### Which of the crystals that contain yttrium has the wanted maximum zone-centre phonon frequency without LO shift

Goal: a maximum zone-centre phonon frequency without LO shift of 401.4 cm⁻¹, with a tolerance of 20.0 cm⁻¹. Candidates: 12 crystals that contain yttrium. Method: PBE in the unnamed plane-wave code, one crystal per run. Below, the bulk modulus of each candidate, taken from earlier calculations.

```
candidate         structure  bulk modulus (GPa)
YFeO3      cubic perovskite               181.4
Y4Bi3Sb               Pm-3m                55.7
YScTa2O8                 C2               154.2
YSc4N5                 C2/m               185.6
La2YAlO6                 Pm                90.4
YAlO3                  Imma               185.3
YAlInN3                P3m1               175.9
YSc4GaN6                 C2               185.1
LuYSe2F2               R-3m                68.2
YTe               rock salt                62.4
LiY6In                P-6m2                39.3
Y2Sc3GaN6              C2/m               176.5
```

For crystals that contain yttrium, a higher bulk modulus has mostly come with a higher maximum zone-centre phonon frequency without LO shift in earlier results, and the choice uses this.

A first run on Y4Bi3Sb returns a maximum zone-centre phonon frequency without LO shift of 149.1 cm⁻¹.

The last result is below the target, so the search moves to a higher bulk modulus. La2YAlO6, with 90.4 GPa, gives 691.0 cm⁻¹.

Linear estimate from the last two results: a bulk modulus near 71.9 GPa. Of the remaining candidates, LuYSe2F2, at 68.2 GPa, comes nearest. Result: 414.1 cm⁻¹.

With this result, the crystal sought is identified.